Our task is to find a crystal. It should have a density of 8.2 g/cm³, within 0.1 g/cm³. The candidates are 11 crystals that contain rhodium, and we calculate them one by one with PBEsol in VASP 6.6.1. The table below lists the mean atomic mass of every candidate. These values are already known.

```
candidate     structure  mean atomic mass (u)
AlRh          CsCl type                 64.95
Rh2Sb      antifluorite                109.19
NiRh2              Immm                 88.17
Ag3Rh              Cmmm                106.63
YNiRh4             Cmmm                 93.21
CoRh               Amm2                 80.92
PtRh             P4/nmm                149.00
TiCoRhRu           Pmmm                 77.69
Rh2P       antifluorite                 78.93
In3Rh2            P-3m1                110.06
RhBi2            P2_1/c                173.62
```

Earlier results for crystals that contain rhodium show a trend. Those with a higher mean atomic mass mostly have a higher density. We use this to guide our choice.

First we calculate Ag3Rh. The result is 11.3 g/cm³. The value lies above the target. The next candidate should have a lower mean atomic mass. AlRh has 64.95 u, and it gives 8.2 g/cm³. This crystal is the one we wanted. The search ends after two runs.